A search over biaxial strain in the (001) plane for a chosen density of Zr2HfTiN4 (Pmm2)

To find the biaxial strain in the (001) plane at which Zr2HfTiN4 (Pmm2) had a density of 8.67 g/cm³, within 0.03 g/cm³, a series of PET-MAD-S 1.6 calculations was run in UPET 0.3.1. The calculations were restricted to the settings -2, -1, 0, +1 and +2 %, and no other values were accessible.

The first value obtained, at +2 %, was 8.28 g/cm³. Because stretching a crystal usually lowers its density, and the value obtained so far was too low, the appropriate next setting was 0 %. It gave 8.53 g/cm³.

Drawing a straight line through the last two results placed the target near −1.1 %. The closest setting available was −1 %, and it gave 8.67 g/cm³. Since this fell within the tolerance, the search stopped after three runs.